For TaW (Cmmm), we seek the thickness of a film with (010) faces at which the mean nearest-neighbour distance equals 2.7591 Å within 0.0030 Å, using PBE calculations in Quantum ESPRESSO. For reference, the available settings are 4.6, 9.3, 13.9 and 18.5 Å, and no others.

We begin at 4.6 Å, which gives 2.6787 Å.

Since the first run already used the outermost setting and fell short, only one side of the range is left to try. With 13.9 Å, the value comes out at 2.7598 Å. That is close enough to the target of 2.7591 Å, and the search stops here.